The task is to find the share of Ga replaced by In at which GaS (R-3m) has a lattice parameter c of 8.209 Å, within 0.020 Å. The runs use MACE-MPA-0+D3(BJ) in MACE 0.3.16. Runs can be done only at 0, 25, 50, 75 and 100 %.

To begin, 25 % is tried, giving 8.304 Å. Too high so far. A second run at 50 %, needed to see the direction, gives 8.473 Å. Next comes 0 %, the available setting nearest to 11 %, where a straight line through the last two runs reaches the target. It gives 8.199 Å. The search therefore ends here, after three runs, with a result close enough to 8.209 Å.